Using VASP with PBE, we search for the biaxial strain in the (0001) plane at which KScO2 (R-3m) reaches a volume per atom of 13.70 Å³, within 0.04 Å³. Calculations are available only at the following settings: -1.6, -0.8, 0, +0.8 and +1.6 %.

At 0 %, the first calculation gives 14.07 Å³. The value so far is too high. Since stretching a crystal usually gives it more volume, the next setting should lie on the side this indicates, so we try -0.8 %. It gives 13.89 Å³. If we draw a straight line through the last two results, it meets the target near -1.64 %. We run at -1.6 %, the closest setting available, and obtain 13.71 Å³. The result lies within the tolerance, so no further runs are needed.